Which of 8 crystals that contain sulfur has a minimum direct gap of 2.1 eV, to within 0.1 eV? We calculate the minimum direct gap one candidate at a time with PBE+D3 in Quantum ESPRESSO. All calculations start from structures relaxed with PBE+D3(BJ).

For guidance, the table below gives the known mean atomic mass of each candidate.

```json
[
  {"candidate": "Ga3InSe3S", "structure": "P3m1", "mean atomic mass (u)": 74.1},
  {"candidate": "InS", "structure": "C2/m", "mean atomic mass (u)": 73.4},
  {"candidate": "Li2Be2CS", "structure": "P4mm", "mean atomic mass (u)": 12.7},
  {"candidate": "Ga2SeS", "structure": "R3m", "mean atomic mass (u)": 62.6},
  {"candidate": "Bi4Te3S3", "structure": "R3m", "mean atomic mass (u)": 131.5},
  {"candidate": "SiS2", "structure": "I-42d", "mean atomic mass (u)": 30.7},
  {"candidate": "ZnCdP2S6", "structure": "C2", "mean atomic mass (u)": 43.2},
  {"candidate": "Hg3SeS2", "structure": "C2", "mean atomic mass (u)": 124.1}
]
```

The choice is guided by a trend seen in earlier results for crystals that contain sulfur: a higher mean atomic mass mostly means a smaller minimum direct gap.

For Ga3InSe3S, the first candidate, the minimum direct gap is 0.7 eV. Too low, so we pick a lower mean atomic mass. For Li2Be2CS, with 12.7 u, we get 2.1 eV. This crystal is the one we were looking for.